# Locating the share of Te replaced by S that yields a desired linear thermal expansion coefficient at 300 K for CdTe (zinc blende)

This section locates the share of Te replaced by S at which the calculated linear thermal expansion coefficient at 300 K of CdTe (zinc blende) equals 4.5 ×10⁻⁶/K, within 0.1 ×10⁻⁶/K. All runs use PET-OMAD-S in UPET. The accessible settings are restricted to 25, 50, 75 and 100 %.

Starting from 25 %, the calculation gives 5.4 ×10⁻⁶/K. The opening run at the edge of the range produced a value that is too high. With one side excluded, the search continues at 50 %, which yields 4.8 ×10⁻⁶/K.

Right direction, insufficient step: we continue to 100 % and obtain 3.5 ×10⁻⁶/K. With the target bracketed by 50 % and 100 %, the next run is at 75 %. It yields 4.6 ×10⁻⁶/K. This lies within the tolerance, and the search ends after four runs.

Below, the runs appear in the order in which they were made.

```
share replaced (%)  linear thermal expansion at 300 K (×10⁻⁶/K)
25                                                          5.4
50                                                          4.8
100                                                         3.5
75                                                          4.6
```